The search is among 8 crystals of space group P4/nmm that contain nitrogen. The target is a volume per atom of 11.954 Å³, within 0.080 Å³. Calculations are made singly, with LDA in GPAW 26.7.0. Known values of mean atomic mass are given for all candidates in the following table.

| candidate | mean atomic mass (u) |
|---|---|
| VRuN | 55.3 |
| ScGaN2 | 35.7 |
| ScAlN2 | 25.0 |
| TaWN | 126.3 |
| RuWN | 99.6 |
| ScInN2 | 46.9 |
| TaMoN | 97.0 |
| TiTaN | 80.9 |

For crystals of space group P4/nmm that contain nitrogen, earlier results indicate that mean atomic mass and volume per atom mostly rise together. The candidates are chosen with this in mind.

1. A first calculation is made for ScInN2. It gives 11.516 Å³.
2. The value is too low. The next candidate, VRuN, has a higher mean atomic mass (55.3 u). For it, 10.040 Å³ is obtained.
3. The result for VRuN moved away from the target. This goes against the rule of thumb. So the mean atomic mass is not all that counts. The search is continued. Since the value is too low, we look for a higher mean atomic mass. TaWN has 126.3 u. It gives 11.987 Å³.

With this crystal, the search is complete after three runs.